An effective hole mass of 0.629 mₑ, within 0.008 mₑ, was sought for WMoS4 (C2/m) by varying the pressure. All runs were performed with PBE+D3(BJ) in the unnamed plane-wave code. Results can be obtained at 0, 1.5, 3 and 6 GPa, and at no other settings.

Initially, a value of 0.686 mₑ was obtained at 0 GPa.

With the first run placed at the end of the range and its value found to be too high, the settings on one side were excluded. The calculation at 1.5 GPa followed and gave 0.633 mₑ. The target of 0.629 mₑ was thus met within the tolerance, and no further runs were made.